The question is at what biaxial strain in the (001) plane the volume per atom of Te (Pm-3m) reaches 30.892 Å³, to within 0.080 Å³. It is answered by calculations with PET-OMAD-S in UPET. The set-up allows -3.6, -2.4, -1.2 and 0 % only, so any answer has to come from one of these.

First run at 0 %: 31.120 Å³.

Current result too high. Physically, stretching a crystal usually gives it more volume. That points towards -1.2 %, which returns 30.725 Å³.

Neither -1.2 % nor 0 % is close enough, although 30.892 Å³ lies between their results and no setting exists in between. The nearer of the two is -1.2 %, at 30.725 Å³. A linear estimate gives roughly -0.7 % for the target.